This search looks for the pressure that brings the volume per atom of Li3BiS3 (R3c) to 18.023 Å³, to within 0.500 Å³, using PBEsol in GPAW. Runs are available at 0, 5, 10, 15 and 20 GPa and at no other settings.

Starting at 20 GPa, the calculation returns 13.930 Å³. So far the result is too low. Physics offers a guide here: pressure lowers the volume per atom. Following that hint, the next run uses 15 GPa and yields 14.573 Å³. The direction was right and the distance too short. Going on to 10 GPa gives 15.398 Å³. On a linear estimate, the target lies at about −5.9 GPa. The nearest setting that can be used is 0 GPa, and it gives 19.285 Å³. Fitting a straight line to the last two points puts the target near 3.2 GPa. At 5 GPa, the nearest setting available, the result is 16.671 Å³. The search closes without a match. The target of 18.023 Å³ lies between the results for 0 GPa and 5 GPa, two adjacent settings, but both miss by more than the tolerance allows. Of the pair, 0 GPa comes nearest with 19.285 Å³. Interpolating linearly between them puts the target at about 2.4 GPa.

The table below lists every run described above, in the order in which it was carried out.

```
pressure (GPa),volume per atom (Å³)
20,13.930
15,14.573
10,15.398
0,19.285
5,16.671
```